## Search over biaxial strain in the (0001) plane for a wanted volume per atom of Si7Ge (R3m)

This search looked for the biaxial strain in the (0001) plane that brought the volume per atom of Si7Ge (R3m) to 19.2 Å³, with a tolerance of 0.1 Å³, using LDA in VASP. Runs were possible only at the following settings: -4.5, -3, -1.5 and 0 %.

The search began at 0 %, which gave 20.1 Å³.

The run left the value too high. As stretching a crystal usually gives it more volume, the setting was moved to -3 %, and the result was 19.2 Å³.

The result lay close enough to the target of 19.2 Å³, so the search stopped here.